We now seek, among 9 crystals that contain mercury, a crystal with a density of 10.40 g/cm³, allowing 0.10 g/cm³. The density is obtained with r2SCAN+SOC in the unnamed code for one candidate after another.

The table below gives the mean atomic mass of each candidate, which is known beforehand.

```
candidate    structure  mean atomic mass (u)
Na2MgHg       P6_3/mmc                    68
HgSe          wurtzite                   140
Zn2HgTe3    I2_12_12_1                   119
HgZnTe2            R3m                   130
Cd5HgS6           P3m1                    80
ZnCd2HgSe4          Cm                   101
Nb2Hg2O7         Fd-3m                    64
InHg              R-3m                   158
ZnHgS2          P6_3mc                    83
```

Earlier results for crystals that contain mercury show that those with a higher mean atomic mass mostly have a higher density. This guides the choice of the next candidate. The first candidate is Cd5HgS6, whose density comes out as 5.19 g/cm³. This is too low, so the next candidate should have a higher mean atomic mass: InHg, with a mean atomic mass of 158 u. It gives 10.38 g/cm³. This crystal satisfies the search, which ends here after two runs.